### Which of the crystals that contain bismuth has the wanted formation energy

Among 13 crystals that contain bismuth, we looked for one with a formation energy of -0.579 eV/atom, within 0.100 eV/atom. The formation energy was calculated with PBEsol in VASP, candidate by candidate. Earlier work had computed the volume per atom for all candidates. The values follow.

| candidate | structure | volume per atom (Å³) |
|---|---|---|
| LaTi2BiO6 | R32 | 11.992 |
| TlBiTeSe | C2/m | 31.017 |
| BiP6 | C2/m | 18.482 |
| InCoAuBi | Pmn2_1 | 19.903 |
| Ga2InBiO6 | R3 | 11.555 |
| KTi2BiO6 | I-42m | 11.665 |
| PbBiO3 | cubic perovskite | 16.054 |
| Gd2AuBi4 | P-4m2 | 28.037 |
| PbBi2Te4 | I-4m2 | 35.172 |
| NbBiAs2I2 | Imm2 | 31.228 |
| TiAlBi2O6 | Amm2 | 11.837 |
| CuAuBi | P4/nmm | 19.458 |
| MgCuBi | P4/nmm | 20.788 |

Earlier results for crystals that contain bismuth showed a pattern. Those with a larger volume per atom mostly had a higher formation energy. This guided the choice.

1. First came LaTi2BiO6. Its formation energy was -2.757 eV/atom.
2. The result was below the target. We chose Gd2AuBi4, whose volume per atom was larger at 28.037 Å³. It gave -0.620 eV/atom.

That result lay within the tolerance. This was the crystal looked for, found after two runs.